The task here is to pick out, from 8 point defects in crystals that contain arsenic, one with a change in volume per atom of −0.374 % to within 0.040 %. The change in volume per atom is calculated one crystal after another, using PBE in VASP 6.6.1.

The table lists the distance to the site's neighbours of each candidate, known from previous calculations.

| candidate | crystal structure | defect | mean distance to neighbours (Å) |
|---|---|---|---|
| Ga6AsP5 | R3 | Al-doped, cell of 24 atoms | 2.39 |
| Ga5SbAs2P2 | R3m | Hg-doped, cell of 30 atoms | 2.63 |
| Ga5As4P | I-4 | Be-doped, cell of 30 atoms | 2.27 |
| Ga4SbAs3 | R3m | 6.25% Si | 2.47 |
| AlInAsP | Pmm2 | 12.5% S | 2.57 |
| Al3Ga3As2N4 | Cm | C-doped, cell of 24 atoms | 1.99 |
| Ga4AsP3 | P3m1 | Se-doped, cell of 32 atoms | 2.57 |
| Ta2Nb2AsP3 | C2 | 16.7% Si | 2.61 |

Guide for the choice: in earlier results for point defects in crystals that contain arsenic, those with a larger distance to the site's neighbours mostly also have a larger change in volume per atom.

1. Ta2Nb2AsP3 with 16.7% Si goes first and comes out at 0.739 %.
2. That's too high, so next is a crystal with a smaller distance to the site's neighbours: Al-doped Ga6AsP5, at 2.39 Å. It gives 0.064 %.
3. The last two results, joined by a straight line, point to a distance to the site's neighbours of about 2.25 Å. Among the candidates left, Be-doped Ga5As4P is nearest, with 2.27 Å, and gives −2.113 %.

Nothing found after three runs. The goal was −0.374 %, and the results point to a distance to the site's neighbours somewhere between 2.27 Å and 2.39 Å. No candidate left to try sits in that range. The nearest value came from Al-doped Ga6AsP5, with 0.064 %.